# Locating a target ionisation energy within a set of sheets that contain phosphorus

Among 8 sheets that contain phosphorus, we searched for one with an ionisation energy of 6.09 eV, within 0.04 eV, calculating one candidate at a time with GPAW at the r2SCAN level. All calculations were carried out on structures that had been relaxed beforehand using PBEsol. For each candidate, the table below gives the band gap obtained in earlier calculations.

```
candidate  band gap (eV)
AlFeP2S6           0.616
ZrHfP2Cl2          1.449
AlGaP2S6           1.704
ZrHfP2I2           1.420
ZrHfP2ICl          1.361
HgPSe2S            1.882
Al2PBr             0.766
AlGaPBr            0.678
```

Earlier results for sheets that contain phosphorus show that those with a larger band gap mostly have a higher ionisation energy. This guides the choice among the candidates.

A first calculation for ZrHfP2I2 gives 5.75 eV. With the result below the target, we turned to AlGaP2S6, whose band gap of 1.704 eV is larger, and found 5.26 eV. This result for AlGaP2S6 goes against the rule of thumb, moving away from the target, and so the band gap cannot be all that matters. Being too low, this led us to a candidate with a larger band gap, namely HgPSe2S (1.882 eV), for which the calculation gives 6.06 eV. Since this lies within the tolerance, this crystal is the one that was looked for, and three runs were needed in all.